The task is to find, among 10 crystals of space group R-3c, a crystal with a band gap of 0.597 eV, to within 0.100 eV. Each candidate is calculated separately with r2SCAN+D4 in VASP 6.6.1. The atomic positions and cell shapes had already been relaxed with PBEsol. The present calculations start from those structures. The mean atomic mass of every candidate is known beforehand and is shown below.

| candidate | mean atomic mass (u) |
|---|---|
| Lu2S3 | 89.2 |
| Al2S3 | 30.0 |
| LiBiS3 | 62.4 |
| ZnCO3 | 25.1 |
| LiBiSe3 | 90.6 |
| In2Se3 | 93.3 |
| LiBiO3 | 52.8 |
| Al2Te3 | 87.4 |
| Li2Br3 | 50.7 |
| AlBiO3 | 56.8 |

In earlier results for crystals of space group R-3c, crystals with a higher mean atomic mass mostly show a smaller band gap. The choice of candidate follows this trend. Our first calculation is for ZnCO3. The band gap is 4.348 eV. We are above the target, so the next crystal should have a higher mean atomic mass. Al2Te3 fits, with 87.4 u, and gives 0.644 eV. That value is near enough to the target, and we stop here with this crystal.